We want to know the biaxial strain in the (100) plane at which WMo (Cmmm) has a Fermi velocity of 7.557 ×10⁵ m/s, to within 0.020 ×10⁵ m/s. The runs below were done with LDA in FLEUR MaX-R8.1. Before these calculations, all structures had been relaxed with PBEsol. Calculations are available only at the following settings: 0, +0.8, +1.6 and +2.4 %.

At 0 %, the first run gives 7.768 ×10⁵ m/s. With the first run at the edge of the range and its value too high, there is just one direction left. We continue with +0.8 % and obtain 7.698 ×10⁵ m/s. A straight line through the two latest points meets the target at roughly +2.41 %, so the next run is at the nearest available setting, +2.4 %. It yields 7.395 ×10⁵ m/s. A straight line through the last two runs reaches the target at about +1.54 %. The nearest setting available is +1.6 %, which gives 7.561 ×10⁵ m/s. This is within the tolerance, so the search stops here.